Which of the films with (10-10) faces has the desired ionisation energy?

Our goal is an ionisation energy of 4.26 eV, within 0.09 eV, and the candidates are 12 films with (10-10) faces. Each is calculated separately with PBE using GPAW 26.7.0.

Before the search begins, it helps to recall the band gap of each candidate, which earlier calculations have already provided. These values are given in the following table.

```
candidate             crystal structure                    film  band gap (eV)
Zn3Cd3TeSe3S2(10-10)               P31m                  18.9 Å            1.3
GeTe(10-10)                           –  7 Å, Te at the surface            0.3
InAs(10-10)                    wurtzite                   7.6 Å            0.8
TiSiC2(10-10)                    P6_3mc                  11.1 Å            0.2
MgS(10-10)                       P6_3mc                  10.5 Å            0.3
AlN(10-10)                     P6_3/mmc                   5.7 Å            1.8
Zn3Se2O(10-10)                        –  10 Å, O at the surface            0.9
ZrSiC2(10-10)                    P6_3mc                   8.8 Å            0.5
BP(10-10)                      wurtzite                  13.8 Å            0.5
Na2MgPb(10-10)                 P6_3/mmc                   4.5 Å            0.2
Li3YBi2(10-10)                    P-3m1                   8.1 Å            0.3
AlAs(10-10)                    wurtzite                  14.0 Å            1.5
```

Since earlier results for films with (10-10) faces show that a larger band gap mostly goes with a higher ionisation energy, the band gap of each candidate serves as a guide in choosing which one to try.

The first candidate is TiSiC2(10-10), and its ionisation energy comes out as 3.21 eV.

Because the last value is too low, the next candidate should have a larger band gap. InAs(10-10), at 0.8 eV, is chosen and yields 4.93 eV.

Since the value lies above the target, we turn to a crystal with a smaller band gap, namely ZrSiC2(10-10) with 0.5 eV, and obtain 4.19 eV.

This crystal is therefore the one the search was looking for.